# Search for a given minimum direct gap among crystals that contain cadmium

The question was which of 11 crystals that contain cadmium had a minimum direct gap of 0.774 eV, within 0.070 eV. The minimum direct gap was calculated for one candidate at a time with HSE06 in VASP 6.6.1. Before these calculations, all structures had been relaxed with LDA.

The mean atomic mass was already known for each candidate and is listed below.

<table>
<tr><th>candidate</th><th>structure</th><th>mean atomic mass (u)</th></tr>
<tr><td>MgCdSeS</td><td>R3m</td><td>61.9</td></tr>
<tr><td>Cd4SeS3</td><td>P3m1</td><td>78.1</td></tr>
<tr><td>CdZnS2</td><td>P-4m2</td><td>60.5</td></tr>
<tr><td>Cd4Se3S</td><td>Cm</td><td>89.8</td></tr>
<tr><td>Cd3Te2Se</td><td>P3m1</td><td>111.9</td></tr>
<tr><td>Cd2TeSe</td><td>P3m1</td><td>107.8</td></tr>
<tr><td>ZnCdSe2</td><td>P-4m2</td><td>83.9</td></tr>
<tr><td>CdHgS2</td><td>P-4m2</td><td>94.3</td></tr>
<tr><td>HgCdTe2</td><td>P-4m2</td><td>142.1</td></tr>
<tr><td>CdO</td><td>zinc blende</td><td>64.2</td></tr>
<tr><td>CdPbTe2</td><td>P3m1</td><td>143.7</td></tr>
</table>

In earlier results for crystals that contain cadmium, those with a higher mean atomic mass tended to have a smaller minimum direct gap. Candidates were chosen with this in mind.

The first candidate was CdO, whose minimum direct gap came out as 0.995 eV. To bring the value down, Cd4SeS3 was calculated next, its mean atomic mass being 78.1 u and thus higher. The result was 1.966 eV. The value for Cd4SeS3 ran against the rule of thumb. The mean atomic mass was therefore not the only factor. Since the value exceeded the target, the next candidate was HgCdTe2, with a higher mean atomic mass of 142.1 u. Its result was 0.820 eV. With this result the crystal sought was found, and no further candidates were calculated.